This page records a search for the biaxial strain in the (0001) plane at which the strain normal to the plane of Ta2C (CdI2 type) comes to 0.70 %, with a tolerance of 0.10 %. All runs use PBEsol in VASP. We can run calculations at -2.4, -1.2, +1.2 and +2.4 % and at no other settings.

We start at -2.4 %, which gives 1.44 %. The current value is too high. It is known that a crystal that is stretched in a plane usually gets thinner across it, so -1.2 % is the sensible next step. The run at -1.2 % gives 0.71 %. The result lies within the tolerance, which ends the search after two runs.